On the biaxial strain in the (0001) plane required for a given strain normal to the plane of CaAl9Pt2 (P6/mmm)

For CaAl9Pt2 (P6/mmm), the biaxial strain in the (0001) plane is sought at which the strain normal to the plane equals 1.566 % within a tolerance of 0.200 %. The calculations are done with PBE in GPAW 26.7.0. Calculations can be carried out only at the following settings: -2, -1, +1 and +2 %.

The first run, at +2 %, gives -2.884 %. With the value too low, the choice of the next setting follows from physics: a crystal that is stretched in a plane usually gets thinner across it. The run at +1 % gives -0.950 %. A linear estimate from the last two results places the target at about -0.3 %. The closest setting available, -1 %, gives 0.933 %. The straight line through the two most recent results meets the target at roughly -1.7 %. At -2 %, the nearest setting available, the result is 2.067 %. Neither -2 % nor -1 % gives a result within the tolerance, although the target of 1.566 % lies between them and they are neighbours among the available settings. The nearer one is -2 %, with 2.067 %. By linear interpolation, the target would be reached at about -1.6 %.

The table below summarises every run described so far, arranged in the order of execution.

| strain (%) | normal strain (%) |
|---|---|
| 2 | -2.884 |
| 1 | -0.950 |
| -1 | 0.933 |
| -2 | 2.067 |